The task is to find, among 15 crystals of space group C2/m, a crystal with a Debye temperature of 488.05 K to within 10.00 K. Each candidate is calculated in turn with MACE-MPA-0 in MACE 0.3.16. Earlier calculations provide the volume per atom for every candidate, as summarised below.

| candidate | volume per atom (Å³) |
|---|---|
| HfNb5N6 | 11.21 |
| CoRu | 12.35 |
| VW2Ge6 | 15.25 |
| AlGaCu2O4 | 10.89 |
| LaMg2NbO6 | 13.90 |
| LiAg3Rh2O6 | 12.87 |
| Cs2CuAgO2 | 28.93 |
| Li4MgPbO4 | 12.15 |
| NaLa3Au2O6 | 19.83 |
| MnCdTe2 | 26.75 |
| Ba2SrCa15 | 45.12 |
| Ba4NbInO8 | 17.28 |
| Pd2W3Si4 | 14.15 |
| LaNbPb2O6 | 15.91 |
| YAl5N6 | 9.58 |

Since earlier results for crystals of space group C2/m show a larger volume per atom mostly accompanying a lower Debye temperature, the search among them relied on this tendency.

We begin with NaLa3Au2O6, which gives 251.37 K. To raise the result, we choose a crystal with a smaller volume per atom, YAl5N6 at 9.58 Å³, which gives 867.71 K. From the last two results, a linear estimate suggests a volume per atom of about 15.89 Å³. Among the remaining crystals, LaNbPb2O6 (15.91 Å³) lies nearest and gives 294.10 K. The straight line through the last two points reaches the target at a volume per atom near 13.77 Å³, and LaMg2NbO6, whose volume per atom of 13.90 Å³ is closest among those left, yields 421.82 K. Since the result lies below the target, we turn to a crystal with a smaller volume per atom, namely AlGaCu2O4 (10.89 Å³), which yields 509.02 K. A straight line through the last two results puts the target at a volume per atom of about 11.61 Å³. Of the remaining candidates, HfNb5N6 comes closest (11.21 Å³), and it gives 489.55 K. This crystal therefore meets the target of 488.05 K, which completes the search after six runs.